A search over crystals of space group Pm-3m that contain nitrogen for a chosen heat capacity at 300 K

Here the question is which crystal among 15 crystals of space group Pm-3m that contain nitrogen reaches a heat capacity at 300 K of 17.4 J/(K·mol of atoms), within 0.3 J/(K·mol of atoms). We calculate the heat capacity at 300 K candidate by candidate with PBEsol in VASP 6.6.1.

Below you find the mean atomic mass of each candidate, taken as known before the search starts.

```
candidate	mean atomic mass (u)
ZrHf3N4	85.34
Ti3AlN4	28.33
Sr3BiN	97.17
Sc3ZrN4	35.27
Zr3InN4	55.57
Sr3SbN	79.73
Ti4CN3	30.69
Sc4SN3	31.74
Zr4CN3	52.37
TiAl3N4	23.11
InNi3N	60.98
La3AlN	91.54
Ti4C3N	30.19
Ti3GaN4	33.67
ScAl3N4	22.74
```

Among crystals of space group Pm-3m that contain nitrogen, earlier results show that the heat capacity at 300 K is mostly higher when the mean atomic mass is higher, which gives us a sensible order in which to test the candidates. Our first choice is Sc3ZrN4. Its heat capacity at 300 K is 19.1 J/(K·mol of atoms). The result lies above the target. Following the rule of thumb, we pick a crystal whose mean atomic mass is lower, namely TiAl3N4 (23.11 u), and obtain 17.3 J/(K·mol of atoms). This matches the target of 17.4 J/(K·mol of atoms), so the search stops after two runs.